Runs with LDA in CP2K 2026.2 determine at which biaxial strain in the (001) plane the minimum direct gap of Mg6Te5Se (Cmmm) comes to 0.190 eV, within 0.010 eV. Only the settings 0, +0.8, +1.6 and +2.4 % are accessible to the calculations.

At 0 %, the first run yields 0.389 eV.

With the value of the first run too high at the extreme setting, the search can proceed in one direction only. It continues with +0.8 %, giving 0.318 eV.

A linear estimate from the last two runs gives about +2.24 %. The closest setting available is +2.4 %, which yields 0.196 eV.

With the target of 0.190 eV met within tolerance, no further run is needed. The search took three runs.